Which of 15 crystals of space group Pm has a minimum direct gap of 0.43 eV, within 0.09 eV? We calculate the minimum direct gap for one candidate at a time with LAK in VASP. All calculations use structures relaxed beforehand with PBEsol. We already know the mean atomic mass of each candidate. The values follow.

```
candidate   mean atomic mass (u)
MgCd5Se3S3                    77
Al4Ga3InN8                    34
Ta3VO10                       54
Hf2GeN4                       69
AlInSbAs                      85
CuSbS2O8                      31
NaAgH2O2                      27
MgZn5Se3S3                    57
MgHg5Se3S3                   113
In6SbAsP4                     84
LiAgH2O2                      25
Zn4TeSe2S                     72
YAlGa2N4                      39
Al6SbAsP4                     40
Ga6SbAsP4                     62
```

The choice follows a trend in earlier results for crystals of space group Pm: where the mean atomic mass is higher, the minimum direct gap is mostly smaller.

1. A calculation on YAlGa2N4 opens the search and returns 2.67 eV.
2. Too high, so we turn to MgHg5Se3S3, whose mean atomic mass of 113 u is higher. It gives 0.22 eV.
3. Too low, so we turn to AlInSbAs, whose mean atomic mass of 85 u is lower. It gives 0.45 eV.

This crystal matches the target of 0.43 eV, so no further candidate is needed.